Problem: 13 crystals that contain tin are candidates for a formation energy of −1.97 eV/atom, within 0.10 eV/atom. We calculate them one by one with MACE-MPA-0 in MACE.

Below, volume per atom for each candidate, taken from earlier calculations.

```
candidate      structure  volume per atom (Å³)
SnPb2SeS2           I4mm                27.596
BaSn2PbO6           Amm2                14.494
Hf3Sn3N8            Imm2                13.350
MgHgSn2As4           I-4                29.056
TiSi2SnO8           Cmmm                 9.683
Si4Ge7Sn5           P3m1                25.986
Ag2AuSn          Heusler                19.565
Ca2HfSnO6           P4mm                13.917
Sn4Pb6Te6SeS3         C2                31.577
Mg2HfSnO6           I4/m                12.324
Cu2HgSnSe4         I-42m                25.546
AgPdSn8             C222                25.513
Si2SnCO8            Immm                 9.216
```

Earlier results for crystals that contain tin show that a larger volume per atom mostly goes with a higher formation energy. This guides the choice.

First, MgHgSn2As4. Its formation energy comes out as −0.14 eV/atom.

Too high, so the next pick has a smaller volume per atom: BaSn2PbO6, 14.494 Å³, giving −1.93 eV/atom.

The search ends at BaSn2PbO6, which gives −1.93 eV/atom, after two runs.